A search over the biaxial strain in the (001) plane for a given in-plane stress of MnFe2Ni3 (P4/mmm)

The exercise asked at which biaxial strain in the (001) plane the in-plane stress of MnFe2Ni3 (P4/mmm) reached -2.65 GPa, within 0.30 GPa. Calculations with PBEsol in GPAW 26.7.0 were used to answer it. Calculations were limited to the settings -1, -0.5, +0.5 and +1 %.

The search started with a run at +1 %, which gave 2.99 GPa. The result so far was too high. Since more stretching needs more tensile stress, the next run used +0.5 %, which gave 1.59 GPa. Treating the last two results as lying on a straight line gave an estimate of about -1.01 %, so the next run was made at -1 %, yielding -3.44 GPa. With the target between the values at -1 % and +0.5 %, the next setting was -0.5 %, in between. It gave -1.70 GPa. Between -1 % and -0.5 % there were no further settings to try. The target, -2.65 GPa, lay between their results, and both missed it by more than the tolerance. The closest result was -3.44 GPa, from -1 %. A linear interpolation reached the target at about -0.77 %.

All runs from this exercise are collected in the following table in the order in which they were made.

| strain (%) | in-plane stress (GPa) |
|---|---|
| 1 | 2.99 |
| 0.5 | 1.59 |
| -1 | -3.44 |
| -0.5 | -1.70 |